Finding the right biaxial strain in the (100) plane for a target mean nearest-neighbour distance in BC2N (Pmm2)

At which biaxial strain in the (100) plane does the mean nearest-neighbour distance of BC2N (Pmm2) come to 1.5475 Å, within 0.0008 Å? I tried to answer this with PBE calculations in VASP. The settings available to me were limited to -2.25, -1.5, -0.75 and 0 %.

At 0 %, the result is 1.5522 Å. So far the value was too high. It is well established that stretching a crystal usually moves its atoms apart, so the next setting to try was -0.75 %, and it gave 1.5479 Å. That result lies within the tolerance, so two runs were all it took.